Sought is a crystal among 12 crystals that contain arsenic whose mean nearest-neighbour distance is 2.552 Å (within 0.020 Å). Candidates are calculated one after the other with LDA, using SIESTA 5.4.2.

Already available for all candidates is the mean atomic mass, as listed below.

| candidate | mean atomic mass (u) |
|---|---|
| Al2GaAs2P (P3m1) | 50.8 |
| GaAlAs2 (I-42d) | 61.6 |
| WAs2 (I4/mmm) | 111.2 |
| Ag2PbAsP (P4mm) | 105.8 |
| BiAsTeSe2 (R3m) | 113.9 |
| Al3In2As3P2 (R3m) | 59.7 |
| IrAs2 (P2_1/c) | 114.0 |
| Al2AsP (R3m) | 40.0 |
| AlIn2AsP2 (Cm) | 65.6 |
| Al3GaSb3As (Cm) | 73.9 |
| SrCaAsI (Pmm2) | 82.4 |
| BiSbAsN (R3m) | 104.9 |

Among crystals that contain arsenic, a higher mean atomic mass has mostly been found together with a larger mean nearest-neighbour distance in earlier results. The choice of the next candidate was guided by this.

A first calculation for BiAsTeSe2 yields 2.819 Å. Too high a value is found, so the search moves to a lower mean atomic mass. For Al3GaSb3As, with 73.9 u, 2.554 Å is obtained. The target of 2.552 Å is met within the tolerance, so this crystal is the one that was looked for.